**Crystals that contain calcium with a desired Young's modulus**

SevenNet-0 calculations in SevenNet 0.13.0, one candidate at a time, are used to find which of 11 crystals that contain calcium reaches a Young's modulus of 89.33 GPa within 5.00 GPa.

The mean nearest-neighbour distance of each candidate is known from earlier calculations, as listed below.

| candidate | mean nearest-neighbour distance (Å) |
|---|---|
| CaZrO2F2 (R3m) | 2.19 |
| Ca2MgSbN (P4/mmm) | 2.51 |
| Ca4Li7Al (P2/m) | 3.08 |
| SrCaCo2O4 (I4/mmm) | 2.13 |
| SrCa6Sn (P4/mmm) | 3.59 |
| Sr2Ca2Bi2O (Imm2) | 2.83 |
| CaCdSn2O6 (R3) | 2.12 |
| CaPd (CsCl type) | 3.06 |
| SrCaNb2O6 (P4/mmm) | 2.19 |
| Ca3SnO (Pm-3m) | 2.62 |
| Ca3MgTe8 (R-3) | 2.89 |

For crystals that contain calcium, earlier results link a larger mean nearest-neighbour distance mostly to a lower Young's modulus. This guides the selection.

First, Ca3MgTe8 is calculated: 10.42 GPa.

Too low. A smaller mean nearest-neighbour distance is needed, so CaZrO2F2 (mean nearest-neighbour distance 2.19 Å) is calculated, giving 144.08 GPa.

Linear estimation suggests a mean nearest-neighbour distance of about 2.48 Å. Among those left, Ca2MgSbN (2.51 Å) is closest, with a result of 90.36 GPa.

This crystal meets the target of 89.33 GPa, ending the search after three runs.